Which of 8 crystals of three elements has a transverse speed of sound of 5.2 km/s, within 0.1 km/s? To find out, the transverse speed of sound is calculated with PET-OMAD-S+D3(BJ) in UPET, one candidate at a time.

The table below lists the mean atomic mass of each candidate, which is already known.

```
candidate,mean atomic mass (u)
ScInN2 (P4/mmm),46.95
AlGa5N6 (Cm),38.30
Mg3Te2Se (P3m1),67.85
HfSi7C8 (Pm),29.45
LaOF (half-Heusler),57.97
AlGeP (P3m1),43.53
Mg4Te3Se (Pmm2),69.87
Ge5SnC6 (P31m),46.16
```

The choice is guided by a trend seen in earlier results for crystals of three elements: those with a higher mean atomic mass mostly have a lower transverse speed of sound.

First in line is Mg3Te2Se, with a calculated transverse speed of sound of 1.6 km/s. The result falls short, which calls for a crystal with a lower mean atomic mass. The choice falls on AlGa5N6, at 38.30 u, and the calculation gives 4.2 km/s. Since the value is below the target, the search moves to a crystal with a lower mean atomic mass, namely HfSi7C8 (29.45 u), which gives 5.3 km/s. This is within the tolerance of the target value, so this crystal is the answer.